**Tuning of the lattice parameter c of Ti2N (rutile) by share of Ti replaced by Hf**

The share of Ti replaced by Hf at which the lattice parameter c of Ti2N (rutile) reaches 3.037 Å within 0.003 Å is sought. It is determined by r2SCAN calculations with the unnamed plane-wave code. Calculations can be carried out only at 0, 6.25, 12.5 and 25 %.

Starting at 12.5 %, the result is 3.054 Å.

Too high. A second run at 6.25 % is needed to establish the direction and gives 3.038 Å.

This is within the tolerance, and the search ends.